This entry records a search for the biaxial strain in the (001) plane at which CoNiPt (Imm2) attains a Fermi velocity of 3.162 ×10⁵ m/s to within 0.004 ×10⁵ m/s, using PBE in VASP 6.6.1. For this question the available runs cover -2, -1, 0, +1 and +2 % only.

The search begins at −2 %, where the result is 3.171 ×10⁵ m/s.

Too high at the extreme setting, so the next run moves inward. At −1 % the result is 3.150 ×10⁵ m/s. This search does not end in a match. The results for the neighbouring settings −2 % and −1 % lie on either side of the target of 3.162 ×10⁵ m/s, each outside the tolerance. The nearer is −2 % at 3.171 ×10⁵ m/s. By linear interpolation, the target corresponds to about −1.6 %.